## A target formation energy among crystals of space group P-3m1

Which of 13 crystals of space group P-3m1 has a formation energy of -0.86 eV/atom, within 0.10 eV/atom? We calculate the formation energy for one candidate at a time with LDA in Quantum ESPRESSO.

Each candidate's volume per atom has been calculated before, and the values are gathered here.

```
candidate	volume per atom (Å³)
Sc2VN3	9.80
Sn3C	22.89
ScGa2InO6	10.87
InAuPd2	16.19
SnPb2S3	24.26
Sc3Au2Pt	17.76
CdPb2S3	22.79
Pt2Ge3	17.15
NbCrMo2N4	9.39
AlIn2As3	20.59
BaSr2Ti3O9	11.76
Al3Pd2	15.40
IrRu	13.48
```

Earlier results for crystals of space group P-3m1 show that those with a larger volume per atom mostly have a higher formation energy, which helps guide the choice here.

First up is AlIn2As3, which gives -0.12 eV/atom.

That is too high, so we turn to a crystal with a smaller volume per atom: Pt2Ge3, whose volume per atom is 17.15 Å³. It gives -0.24 eV/atom.

With the result above the target, we try Al3Pd2, whose volume per atom of 15.40 Å³ is smaller. Its result is -0.82 eV/atom.

That settles it: this is the crystal the search set out to find.